## Search for the strain along [0001] under uniaxial stress that gives ZnO (wurtzite) a target volume per atom

Target: a volume per atom of 11.533 Å³ for ZnO (wurtzite), within 0.007 Å³, reached by adjusting the strain along [0001] under uniaxial stress. Each run is an LDA+U calculation in Quantum ESPRESSO. The available settings are limited to -2, -1, 0, +1 and +2 %.

A first run at +1 % gives 11.498 Å³. So far the result is too low. It is known that stretching a crystal usually gives it more volume. The next setting was therefore +2 %, which gave 11.531 Å³. This is within the tolerance of the target, and the search ends.